Using SCAN in VASP 6.6.1, we calculate the minimum direct gap of 10 crystals that contain tin in sequence until one reaches 2.282 eV within 0.200 eV. The structures used here were obtained from an earlier relaxation with PBE. Each candidate's mean atomic mass, known in advance, is given in the table.

```
candidate                  mean atomic mass (u)
SrSnO3 (cubic perovskite)                  50.9
Li2ZnSnS4 (I-4)                            40.8
Mg2Sn2PbS5 (I4/mmm)                        65.4
Mg2SiSnO6 (R3)                             29.1
Li2MoSnO6 (R3)                             32.5
PbSnS2 (R-3m)                              97.5
SrSnB2O6 (R-3)                             32.4
HfSn3O8 (P-4m2)                            55.2
SiSn (zinc blende)                         73.4
BaSn3Pb2O9 (P4/mmm)                        70.1
```

Earlier results for crystals that contain tin show that a higher mean atomic mass mostly goes with a smaller minimum direct gap, which guides the choice of candidates. The first candidate is PbSnS2, with a minimum direct gap of 0.157 eV. The result falls short of the target. We turn to Mg2Sn2PbS5, whose mean atomic mass is lower at 65.4 u, and obtain 0.185 eV. Too low: the next candidate needs a lower mean atomic mass. SrSnB2O6, at 32.4 u, yields 4.666 eV. From a straight line through the latest two points, the target corresponds to a mean atomic mass of about 50.0 u. We calculate SrSnO3 (50.9 u), the closest match, and obtain 2.530 eV. Linear estimation gives a mean atomic mass of about 53.0 u for the target. Among the candidates left, HfSn3O8 lies nearest at 55.2 u, and its result is 1.703 eV. The search ends without a match. The results so far and the guiding rule place the wanted crystal at a mean atomic mass between 50.9 u and 55.2 u, yet no untried candidate lies in that interval. The closest result, 2.530 eV, belongs to SrSnO3.